# Finding a crystal with a set maximum zone-centre phonon frequency without LO shift among crystals of two elements

There are 12 candidates, all crystals of two elements. The goal is a maximum zone-centre phonon frequency without LO shift of 256 cm⁻¹, with a tolerance of 10 cm⁻¹. Calculations use PBEsol in VASP 6.6.1, one crystal at a time.

For every candidate, the mean atomic mass is already known:

| candidate | mean atomic mass (u) |
|---|---|
| MoP (rock salt) | 63.46 |
| IrF3 (R-3c) | 62.30 |
| AlPt (P4/mmm) | 111.03 |
| NbSi2 (P6_422) | 49.69 |
| Ni2Pt (I4/mmm) | 104.16 |
| LuRh2 (cubic Laves) | 126.93 |
| BeH2 (P3_121) | 3.68 |
| AuCl (wurtzite) | 116.21 |
| Co3Rh (Cu3Au type) | 69.93 |
| NiSe (NiAs type) | 68.83 |
| Al2Mo (P4/mmm) | 49.97 |
| VSi2 (I4/mmm) | 35.70 |

The choice is guided by earlier results for crystals of two elements. There, a higher mean atomic mass usually means a lower maximum zone-centre phonon frequency without LO shift.

The search starts with Co3Rh. The result is 229 cm⁻¹. The result is too low. Next is NiSe, with a lower mean atomic mass (68.83 u). It gives 233 cm⁻¹. Too low. IrF3, with a lower mean atomic mass of 62.30 u, comes next. It yields 572 cm⁻¹. The result exceeds the target. So the search moves to a higher mean atomic mass, picking MoP (63.46 u). The result is 247 cm⁻¹. The result matches 256 cm⁻¹. This crystal is the answer.